A series of HSE06@PBE calculations with GPAW was used to identify the biaxial strain in the (0001) plane at which the band gap of PtS2 (CdI2 type) comes to 1.1 eV, within 0.1 eV. Prior to these calculations, the geometries were relaxed with rev-vdW-DF2. Calculations are available only at the following settings: -3.6, -2.4, -1.2 and 0 %.

At 0 %, the calculation gives 0.6 eV.

The first run used the extreme setting and returned a value that was too low. This left settings on a single side of it, of which -2.4 % was tried next. The result was 1.1 eV.

The tolerance is thus satisfied, and the search terminates after two runs.